Target: a volume per atom of 13.02 Å³ for Ta6CN2 (C2/m), tolerance 0.03 Å³. Variable: biaxial strain in the (001) plane. Calculations: PBEsol in Quantum ESPRESSO 7.5. Only the settings -2.4, -1.2, 0, +1.2 and +2.4 % can be run.

At 0 %, the first result is 13.32 Å³. Value so far: too high. Known behaviour: stretching a crystal usually gives it more volume. Next setting: -1.2 %, result 13.17 Å³. Drawing a straight line through the last two points puts the target near -2.4 %. The run at -2.4 %, the closest available setting, gives 13.00 Å³. This is within tolerance of the target, and the search ends.